At which biaxial strain in the (0001) plane does GaSe (P6_3/mmc) have a maximum zone-centre phonon frequency without LO shift of 303.57 cm⁻¹? A deviation of up to 0.50 cm⁻¹ is accepted. The search uses PBE+D3(BJ) calculations run in VASP. Calculations can be performed at -2.25, -1.5, -0.75 and 0 % and at no other setting.

The first run is made at -0.75 %. It gives 306.71 cm⁻¹. The value is too high. A single run cannot show the direction. So a second run is made at -1.5 %, giving 310.01 cm⁻¹. By a straight line through the last two points, the target lies near -0.04 %. 0 % is the nearest setting available. It yields 303.68 cm⁻¹. This matches the target of 303.57 cm⁻¹ closely enough. The search ends.

The table that follows records each run of the procedure above in its order of execution.

| strain (%) | max. phonon at Γ, no LO shift (cm⁻¹) |
|---|---|
| -0.75 | 306.71 |
| -1.5 | 310.01 |
| 0 | 303.68 |